At which biaxial strain in the (0001) plane does the strain normal to the plane of LaYAl2O6 (R32) come to -0.9 %, within 0.1 %? We answer this with MACE-MPA-0 calculations in MACE. We can run the calculation at -2, -1, +1 and +2 %, and at no other setting.

A run at +1 % comes first. It returns -0.5 %. The value so far is too high. We know that a crystal that is stretched in a plane usually gets thinner across it. The next setting is therefore +2 %. It gives -0.9 %. This matches the target of -0.9 % within the tolerance. The search ends after two runs.